**Finding the biaxial strain in the (100) plane that gives TiCo2Ni (P4/mmm) a chosen density of states near the Fermi level**

In this search, the setting that changes is the biaxial strain in the (100) plane, and the goal is a density of states near the Fermi level of 1.17 states/eV per atom for TiCo2Ni (P4/mmm), within 0.01 states/eV per atom. All runs use LDA in GPAW. The crystal structures used here had been relaxed beforehand with a different method, PBEsol. Only the following settings can be computed: -1.6, -0.8, 0, +0.8 and +1.6 %.

We begin at 0 %, which gives 1.14 states/eV per atom. This falls short of the target. One result alone cannot tell us the direction to go, so we try +0.8 % next and get 1.09 states/eV per atom. Following a straight line through the latest two runs leads to roughly -0.48 %. At -0.8 %, the closest setting, the value is 1.17 states/eV per atom. That result lies within the tolerance, and the search ends here, after three runs.